For PbO2 (rutile), the strain along [001] under uniaxial stress is sought at which the minimum optical phonon frequency comes to 60 cm⁻¹, with a tolerance of 1 cm⁻¹. Each run is a SevenNet-l3i5 calculation in SevenNet 0.13.0. Calculations are available only at -3, -2, -1 and 0 %.

The first run, at 0 %, gives 71 cm⁻¹. A value that is too high at the extreme setting of the range leaves only one direction open. The search continued with -2 % and obtained 60 cm⁻¹. This lies within the tolerance, and the search ends after two runs.